Which of 11 crystals of four elements has a mean nearest-neighbour distance of 2.34 Å, within 0.03 Å? We calculated the mean nearest-neighbour distance one candidate at a time with PET-OMat-S in UPET 0.3.1. The candidates and their known mean atomic mass are as follows.

```
candidate     structure  mean atomic mass (u)
Al2B2SbP3          Fmm2                  36.3
Ge2Sn4Te3Se3       P2/m                 103.3
AlIn3Ag4Te8          C2                 114.0
LiCdPS4             I-4                  39.8
HfW2Mo3N6         P-3m1                  76.5
VCu3Se2S2          Cmm2                  58.0
Fe3Co4Ni2Ge3      P-3m1                  61.5
Ti2Ta2Co5Ni        P4mm                  81.1
Ni2AuPtSi2         P3m1                  94.3
LiY3Hg2Pd2         R-3m                 111.0
Zn3TlAs2P         P-6m2                  83.0
```

In earlier results for crystals of four elements, the mean nearest-neighbour distance was mostly larger where the mean atomic mass was higher. The search uses this as a guide.

1. The search began with VCu3Se2S2, with a result of 2.28 Å.
2. The result is under the target, so the next choice was HfW2Mo3N6, with its higher mean atomic mass of 76.5 u. It gives 2.18 Å.
3. The outcome for HfW2Mo3N6 runs against the rule of thumb, showing that the mean atomic mass does not account for everything. The search continued. Since the result is too low, we chose Ni2AuPtSi2, whose mean atomic mass is higher at 94.3 u, and obtained 2.34 Å.

This is within the tolerance, so the crystal sought has been found after three runs.